**Target longitudinal speed of sound: a search through crystals of two elements**

Which of 8 crystals of two elements reaches a longitudinal speed of sound of 5.4 km/s? A deviation of up to 0.1 km/s is accepted. The candidates are calculated one after the other, using optB88-vdW in VASP 6.6.1.

For each candidate, the mean nearest-neighbour distance was calculated earlier. The table below collects these values.

```
candidate           mean nearest-neighbour distance (Å)
InP (zinc blende)                                  2.58
SnO2 (rutile)                                      2.08
InMo3 (P4/mmm)                                     2.75
TaIr3 (Cu3Au type)                                 2.78
NbRe2 (I4/mmm)                                     2.75
Fe3As (Cu3Au type)                                 2.61
SiC (wurtzite)                                     1.89
AlCo (CsCl type)                                   2.46
```

Among crystals of two elements, a larger mean nearest-neighbour distance mostly goes with a lower longitudinal speed of sound. Earlier results show this. The search uses it as a guide. First, AlCo is tried. Its longitudinal speed of sound is 7.2 km/s. The value lies above the target. So the next candidate should have a larger mean nearest-neighbour distance. NbRe2 is chosen, at 2.75 Å. Its result is 5.4 km/s. This crystal matches the target of 5.4 km/s. The search is complete after two runs.